Among 12 crystals that contain magnesium, we look for an effective electron mass of 0.18 mₑ within 0.01 mₑ, computing each candidate with PBE+D3 in CP2K. The structures come from a prior relaxation with PBEsol. For each candidate, the band gap is known from earlier calculations. The table lists these values.

| candidate | structure | band gap (eV) |
|---|---|---|
| MgZn4CdS6 | C2 | 2.1 |
| Mg2Zn2CdTe5 | Pm | 1.3 |
| MgZnSi2N4 | P2_1 | 3.8 |
| MgZn2Cd2O5 | Cm | 0.5 |
| MgZn4CdTe6 | C2 | 1.3 |
| MgCdO2 | P-4m2 | 1.0 |
| Mg3Zn5Se4S4 | Pm | 1.9 |
| Mg5Zn2O7 | C2/m | 2.7 |
| Mg2Zn2Te3Se | Pm | 0.8 |
| Mg4Si3GeN8 | P1 | 3.8 |
| MgZn4O5 | Cm | 1.1 |
| Mg2ZnHg2Te5 | Cm | 0.7 |

The choice follows a trend seen in earlier results for crystals that contain magnesium. Those with a larger band gap mostly also have a larger effective electron mass.

1. The search opens with Mg2ZnHg2Te5. Its effective electron mass is 0.07 mₑ.
2. This is too low, so we take a crystal with a larger band gap next: Mg3Zn5Se4S4, whose band gap is 1.9 eV. It gives 0.16 mₑ.
3. Drawing a straight line through the last two results, we expect the target at a band gap of about 2.2 eV. The nearest candidate left is MgZn4CdS6 (2.1 eV), which yields 0.18 mₑ.

The value meets the target of 0.18 mₑ within the tolerance, so this crystal is the one we want.